**Selecting from crystals that contain lead by Debye temperature**

Our task is to find, among 10 crystals that contain lead, a crystal with a Debye temperature of 102.0 K, within 5.0 K. Each candidate is calculated in turn with PBE, using the unnamed code.

The table below gives the mean nearest-neighbour distance of every candidate, taken from earlier calculations.

```
candidate	structure	mean nearest-neighbour distance (Å)
Ti2SnPb3O9	P4mm	2.035
InPb	R-3m	3.473
SrZr2PbO6	Pmm2	2.158
CdPbS2	R-3m	2.829
TiSnPb2O6	P4mm	2.061
Pb6Te2SeS3	C2/m	3.053
SnPb2Se3	P-3m1	3.072
CdPbSe2	R-3m	2.960
SnPb6Se7	I4/mmm	3.080
CdPbTe2	R-3m	3.129
```

Earlier results for crystals that contain lead show that those with a larger mean nearest-neighbour distance mostly have a lower Debye temperature, and this guides our choice among the candidates.

The first candidate is TiSnPb2O6, and the calculation gives a Debye temperature of 287.3 K. This is too high, so a crystal with a larger mean nearest-neighbour distance is chosen next: InPb, with a mean nearest-neighbour distance of 3.473 Å. It gives 102.9 K. Since this is within the tolerance of the target, this crystal is the one we were looking for.